A band gap of 2.67 eV, within 0.02 eV, is targeted for Si3SnO8 (Cmmm) by varying the biaxial strain in the (001) plane. All runs were made in SIESTA with LDA. Geometries were taken from a previous relaxation with PBE. Apart from -1, 0, +1 and +2 %, no settings are accessible to the runs.

The initial run was done at 0 % and yields 2.86 eV. As the result is too high and the direction is not yet clear from one point, +1 % was tried as well. This gives 2.76 eV.

From a straight line through the two most recent results, the target should be met near +1.9 %. The run was made at +2 %, the nearest possible setting, giving 2.66 eV. The target of 2.67 eV is thus met within tolerance, and the search stops here.